Question: at which pressure does the minimum direct gap of KLiSn4Cl10 (I422) reach 2.553 eV, within 0.020 eV? Calculations with PBEsol in CP2K 2026.2 answer it. Runs are available only at 0, 1.5, 3 and 4.5 GPa.

First run: 0 GPa, giving 2.851 eV. Since the first value was too high and came from an end setting, the search can only move one way. It moves to 1.5 GPa, which gives 2.739 eV. By a straight line through the last two results, the target lies near 4.0 GPa. So the next run is at 4.5 GPa. It gives 2.545 eV. This is within the tolerance. The search ends.